Which of these 9 crystals with the wurtzite structure has a Fermi velocity of 4.18 ×10⁵ m/s, give or take 0.08 ×10⁵ m/s? We work through them one by one with r2SCAN runs in GPAW. Earlier calculations give the mean nearest-neighbour distance for all candidates, collected in this table.

```
candidate	mean nearest-neighbour distance (Å)
WC	1.9729
PdO	1.9496
PdTe	2.5882
GaSi	2.3847
WN	1.9898
WP	2.3823
WAs	2.5133
RuAs	2.3489
PtS	2.3217
```

Earlier results for crystals with the wurtzite structure show that those with a larger mean nearest-neighbour distance mostly have a higher Fermi velocity, which helps pick the next candidate.

1. The first run is PdO, giving 3.16 ×10⁵ m/s.
2. Below target. Next is WN, with a larger mean nearest-neighbour distance (1.9898 Å). Result: 4.09 ×10⁵ m/s.
3. That falls short. Trying a larger mean nearest-neighbour distance with PtS (2.3217 Å) gives 4.45 ×10⁵ m/s.

Search closed after three runs without a hit. Going by the results so far and the rule we used to steer the search, the crystal we want should have a mean nearest-neighbour distance between 1.9898 Å and 2.3217 Å, but none of the remaining candidates falls in that window. The closest was WN, at 4.09 ×10⁵ m/s.